Which of 12 crystals of space group R-3m that contain sulfur has an effective electron mass of 0.22 mₑ, within 0.01 mₑ? We calculate the effective electron mass for one candidate at a time, with PBEsol in VASP.

The minimum direct gap of every candidate is known from earlier calculations. Here they are.

```
candidate   minimum direct gap (eV)
MgPbS2                        1.296
AlCuS2                        2.005
SrMgS2                        3.062
GaAuS2                        1.332
NaLuS2                        3.067
InAuS2                        0.994
BaPb3Se2S2                    0.766
Cs2HgS2O6                     1.875
K4SeS                         2.218
CdPbS2                        1.046
AlAuS2                        2.004
BaMgS2                        2.523
```

For crystals of space group R-3m that contain sulfur, earlier results link minimum direct gap and effective electron mass. Where the minimum direct gap is larger, the effective electron mass is mostly larger too. This helps us pick candidates.

We begin with K4SeS and obtain 0.33 mₑ. The result is too high. A crystal with a smaller minimum direct gap should help. We choose GaAuS2, at 1.332 eV, and get 0.24 mₑ. A linear estimate through the two most recent results gives a minimum direct gap of about 1.135 eV. Of the candidates still available, CdPbS2 lies nearest at 1.046 eV, and its result is 0.23 mₑ. This crystal meets the target of 0.22 mₑ. The search ends after three runs.